**Finding the biaxial strain in the (0001) plane that sets the maximum zone-centre phonon frequency without LO shift of AlN (wurtzite)**

Which biaxial strain in the (0001) plane gives AlN (wurtzite) a maximum zone-centre phonon frequency without LO shift of 717 cm⁻¹, within 1 cm⁻¹? Runs with PBE in Quantum ESPRESSO are used to find it. Runs are available only at -1.5, -1, -0.5 and 0 %.

The first run, at 0 %, gives 706 cm⁻¹. The starting setting was the most extreme one available. Its value fell short of the target. Settings on the far side do not exist, so the search moved the other way. With -0.5 %, the value is 710 cm⁻¹.

The last two runs, joined by a straight line, point to about -1.38 %. The next run is at -1.5 %, the nearest setting. It gives 719 cm⁻¹. The target lies between the results at -1.5 % and -0.5 %. The next run is at -1 %, between them. It gives 714 cm⁻¹. The search ends without a match. The target of 717 cm⁻¹ falls between the results for -1.5 % and -1 %. These are adjacent settings. Neither is within the tolerance. -1.5 % comes closest, at 719 cm⁻¹. Interpolating linearly gives about -1.30 %.